For NbWMo2Se3S5 (single layer), the aim is a density of states near the Fermi level of 0.44 states/eV per atom within 0.01 states/eV per atom. The biaxial strain in its plane is varied, and each setting is calculated with PBE in GPAW. The calculations are restricted to the following settings: -2, -1, 0, +1 and +2 %.

The first run, at 0 %, gives 0.35 states/eV per atom. Because the value lies below the target and the direction is not yet known, we add a run at −1 %. It yields 0.39 states/eV per atom. Based on a linear estimate through the last two runs, the target should lie at about −2.2 %. At −2 %, the nearest available setting, the result is 0.45 states/eV per atom. This is within the tolerance, and the search ends with three runs in total.